## Finding the biaxial strain in the (0001) plane that gives BaSrTi2O6 (R3m) a chosen minimum direct gap

We want the biaxial strain in the (0001) plane that brings the minimum direct gap of BaSrTi2O6 (R3m) to 2.107 eV, to within 0.007 eV. Calculations with PW91 in SIESTA 5.4.2 are used to find it. We did not relax the structures with the same method: that step was done with PBEsol. The available settings are -0.75, 0, +0.75 and +1.5 %. Calculations at any other setting cannot be requested.

The first run, at +1.5 %, gives 2.209 eV. The first run used the setting at one end of the available range, and its result was too high. That leaves only the settings on one side, so the workflow moves on to 0 %, which gives 2.109 eV. Since this is close enough to 2.107 eV, within the tolerance, no further runs are needed. The search took two runs in total.